Calculations with PET-OMAD-S, performed in UPET, are used to determine the biaxial strain in the (001) plane at which the volume per atom of TiWO4 (Pmn2_1) equals 10.558 Å³ to within 0.020 Å³. Within this study, a crystal can be evaluated at -2, -1, 0, +1 and +2 % only.

The search begins at 0 %, where the result is 10.715 Å³. The result up to this point is too high. Given that stretching a crystal usually gives it more volume, the setting -2 % is examined next. It gives 10.553 Å³. This value satisfies the tolerance, and the search therefore ends.